This search varies the biaxial strain in the (0001) plane for Hg2SeS (P3m1). The target is a volume per atom of 27.2 Å³, give or take 0.1 Å³. The calculations use PBE+D3(BJ) in CP2K. The settings available for runs are -2.4, -1.2, 0, +1.2 and +2.4 %, and no others.

At 0 %, the first run yields 28.0 Å³. So far the result is too high. Since stretching a crystal usually gives it more volume, the next run uses -1.2 %. The result is 27.6 Å³. By a linear estimate, the target lies at about -2.4 %. The next run is at -2.4 %, the nearest available setting. It yields 27.2 Å³. The result lies within the tolerance. No further runs are needed.

All runs described above are listed here in order.

```
strain (%)	volume per atom (Å³)
0	28.0
-1.2	27.6
-2.4	27.2
```